Among 11 crystals that contain nitrogen, we look for one with a minimum direct gap of 3.101 eV, to within 0.100 eV. Calculations use LAK in VASP, one candidate per run. The geometries were taken from an earlier relaxation with PBEsol.

Here are the candidates with their known mean atomic masses:

<table>
<tr><th>candidate</th><th>structure</th><th>mean atomic mass (u)</th></tr>
<tr><td>Y7GaN8</td><td>P-6m2</td><td>50</td></tr>
<tr><td>Sc7GaN8</td><td>P-6m2</td><td>31</td></tr>
<tr><td>Si2CN4</td><td>P2_1/m</td><td>18</td></tr>
<tr><td>AlIn4N5</td><td>R-3m</td><td>56</td></tr>
<tr><td>Sc2AlGaN4</td><td>P3m1</td><td>30</td></tr>
<tr><td>Y2In3N5</td><td>R-3m</td><td>59</td></tr>
<tr><td>YAl2GaN4</td><td>P-42m</td><td>34</td></tr>
<tr><td>GaIn7N8</td><td>P3m1</td><td>62</td></tr>
<tr><td>Al3Ga3In2N8</td><td>Pm</td><td>39</td></tr>
<tr><td>Y2Sc2GaN5</td><td>Cm</td><td>41</td></tr>
<tr><td>Sr2TiN2Cl2</td><td>I4/mmm</td><td>46</td></tr>
</table>

Earlier results for crystals that contain nitrogen point to a trend. A higher mean atomic mass mostly comes with a smaller minimum direct gap, so we pick candidates accordingly.

The first candidate is Sr2TiN2Cl2, with a minimum direct gap of 0.752 eV. The result is below the target, which points to a crystal with a lower mean atomic mass. For Si2CN4, with a mean atomic mass of 18 u, the value obtained is 3.040 eV. This crystal meets the target, and the search ends after two runs.